The aim is to find, among 9 crystals of the NiAs type, a crystal whose lattice parameter a is 3.619 Å to within 0.020 Å. Candidates were calculated one after another using PET-MAD-S 1.6 in UPET.

For every candidate, the mean atomic mass is known beforehand and given below.

| candidate | mean atomic mass (u) |
|---|---|
| PtBi | 202 |
| PtAs | 135 |
| PdTe | 117 |
| PtSb | 158 |
| CdSe | 96 |
| ZrC | 52 |
| GaP | 50 |
| NaBr | 51 |
| NiAs | 67 |

Earlier results for crystals of the NiAs type show that those with a higher mean atomic mass mostly have a larger lattice parameter a. This tendency guides the choice of the next candidate.

1. Starting with PtSb, the result is 4.175 Å.
2. The value lies above the target. NiAs, whose mean atomic mass is lower at 67 u, is therefore calculated next and gives 3.610 Å.

This crystal meets the target within the tolerance and is the one sought.